To identify which of 11 crystals of space group Pmm2 reaches a Young's modulus of 58.88 GPa, within 3.00 GPa, the candidates are calculated in turn with LDA in CP2K. For each candidate, the formation energy from earlier calculations is shown in the table.

```
candidate      formation energy (eV/atom)
SiGe2Pb                              0.20
GaInSbAs                            −0.16
Zn4Te3Se                            −0.48
Al4SbAs3                            −0.40
Zn4TeSe3                            −0.60
Si7Sn                                0.06
In2BrClO2                           −1.59
Si4Ge6SnPb                           0.08
Hg4TeSe3                            −0.18
Cd4TeSe3                            −0.48
AlGaIn2Bi2As2                       −0.09
```

Earlier results for crystals of space group Pmm2 indicate that a higher formation energy mostly comes with a higher Young's modulus, and the candidates are chosen with this in mind. Zn4TeSe3 is calculated first and yields 77.79 GPa. The value lies above the target. The next candidate, In2BrClO2, has a lower formation energy (−1.59 eV/atom) and yields 58.85 GPa. The target is met by this crystal, so no further candidates are examined.